The task is to find, among 11 crystals of three elements, one with a mean nearest-neighbour distance of 2.50 Å, give or take 0.02 Å. Each candidate is calculated in turn with CHGNet 0.3.0 in the chgnet package. The following table lists the known mean atomic mass of each candidate:

```
candidate          mean atomic mass (u)
Co3RuSi4 (R3)                      48.8
LaCu2Si2 (I4/mmm)                  64.4
La2MgO4 (I4/mmm)                   52.3
SrZn2Sb2 (P-3m1)                   92.4
Ga5As2P3 (R3m)                     59.1
SrScCu10 (P6/mmm)                  64.0
TaVO4 (Cmmm)                       49.3
Zr2SN2 (P-3m1)                     48.5
Nb2VN3 (Cm)                        46.5
In3Pd8Sn (P-6m2)                  109.5
MnNi2Ge (Heusler)                  61.2
```

Past calculations on crystals of three elements point to a trend. A higher mean atomic mass mostly comes with a larger mean nearest-neighbour distance. This guides the choice of candidates. The search opens with Nb2VN3. Its mean nearest-neighbour distance is 2.13 Å. The result is too low. The next pick is LaCu2Si2, with a higher mean atomic mass of 64.4 u. It returns 2.59 Å. A linear estimate from the last two results points to a mean atomic mass near 60.9 u. The closest remaining candidate is MnNi2Ge, with 61.2 u. Its result is 2.51 Å. It lies within the tolerance, so this is the crystal that was sought. The search took three runs.